Using PBEsol in VASP 6.6.1, we determine the pressure at which TaAgRu2 (Heusler) attains a density of states near the Fermi level of 1.184 states/eV per atom, to within 0.007 states/eV per atom. We compute this quantity only at 0, 5, 10, 15 and 20 GPa.

The first run, at 0 GPa, gives 1.312 states/eV per atom.
The search starts at one end of the range, where the value turns out too high. The remaining settings all lie on one side, and the run with 5 GPa returns 1.278 states/eV per atom.
Drawing a straight line through the two latest results places the target at about 18.8 GPa. At the nearest setting, 20 GPa, we find 1.181 states/eV per atom.
With this value inside the tolerance around the target of 1.184 states/eV per atom, the search concludes.